## Searching among crystals of space group P4/nmm that contain fluorine for a prescribed electronic permittivity

Which of 8 crystals of space group P4/nmm that contain fluorine attains an electronic permittivity of 3.6, within a tolerance of 0.1? Candidates are calculated in turn, at the PBE level in Quantum ESPRESSO.

Earlier calculations give the minimum direct gap of each candidate, as listed in the table below.

```
candidate  minimum direct gap (eV)
LaOF                         4.733
SrClF                        5.955
BaIF                         4.079
CaClF                        5.681
SrBrF                        5.009
PbClF                        3.453
BaBrF                        4.869
BaClF                        5.466
```

Earlier results for crystals of space group P4/nmm that contain fluorine show that those with a larger minimum direct gap mostly have a lower electronic permittivity, and this guides the choice of candidate.

The calculation for BaBrF, the first candidate, yields 3.2. Being too low, the result points towards a smaller minimum direct gap. The choice falls on BaIF (4.079 eV), which gives 3.6. The target of 3.6 is reached by BaIF, at 3.6, after two runs in all.